In this example, the question is at which pressure the lattice parameter b of ZrNbRu2Si2 (Pm) reaches 3.7064 Å, within 0.0020 Å. To answer it, we run calculations with r2SCAN in VASP 6.6.1. Keep in mind that runs can only be done at the following settings: 0, 2, 4, 6 and 8 GPa.

At 0 GPa, the first run comes out at 3.7538 Å.

So far the value is too high. Since pressure usually shortens the lattice parameters, the next setting should lie on the side this points to, so we try 4 GPa. It gives 3.7291 Å.

A straight line through the last two runs reaches the target at about 7.7 GPa. The nearest available setting is 8 GPa, which gives 3.7054 Å.

Since this lies within the tolerance, no further runs are needed.